Which of 10 crystals that contain tantalum has a formation energy of -2.60 eV/atom, within 0.10 eV/atom? We calculate the formation energy one candidate at a time with PBE in VASP. The mean atomic masses of all candidates are available beforehand and listed here:

```json
[
  {"candidate": "TaNb2VO8 (P2/m)", "mean atomic mass (u)": 45},
  {"candidate": "TaCoSi2Ge2 (R3m)", "mean atomic mass (u)": 74},
  {"candidate": "Sc2TaNbO8 (Cm)", "mean atomic mass (u)": 41},
  {"candidate": "Ta4VC5 (C2/m)", "mean atomic mass (u)": 83},
  {"candidate": "ScTaO4 (Pc)", "mean atomic mass (u)": 48},
  {"candidate": "TaHgO3 (cubic perovskite)", "mean atomic mass (u)": 86},
  {"candidate": "LiTaO3 (R3)", "mean atomic mass (u)": 47},
  {"candidate": "Sr2TaAlO6 (P4/mmm)", "mean atomic mass (u)": 48},
  {"candidate": "TaNbPt6 (P4/mmm)", "mean atomic mass (u)": 181},
  {"candidate": "TaNbVN3 (P-6m2)", "mean atomic mass (u)": 61}
]
```

Among crystals that contain tantalum, a higher mean atomic mass has mostly gone with a higher formation energy in earlier results, and this guides which candidate we try. First up is Sc2TaNbO8, which gives -3.04 eV/atom. That's too low, so next is a crystal with a higher mean atomic mass: TaNbVN3, at 61 u. It gives -1.12 eV/atom. That result is too high, so a crystal with a lower mean atomic mass comes next: TaNb2VO8, whose mean atomic mass is 45 u. It gives -2.54 eV/atom. This crystal meets the target, and the search ends after three runs.